At what biaxial strain in the (001) plane is the minimum direct gap of Al2GaInN4 (Cm) 2.247 eV, to within 0.006 eV? We find out with r2SCAN calculations in GPAW. Structure relaxation precedes these calculations and uses PBEsol. Runs are possible only at -2, -1, 0, +1 and +2 %.

A run at 0 % opens the search with 2.214 eV.

The result falls short of the target. With one run the direction is unknown, so the next run uses +1 %, which gives 2.190 eV.

By a straight line through the two latest runs, the target falls at about -1.4 %. The closest setting, -1 %, yields 2.233 eV.

A straight line through the last two runs reaches the target near -1.7 %. The nearest available setting is -2 %, which gives 2.249 eV.

The value falls within the tolerance. No further run is needed.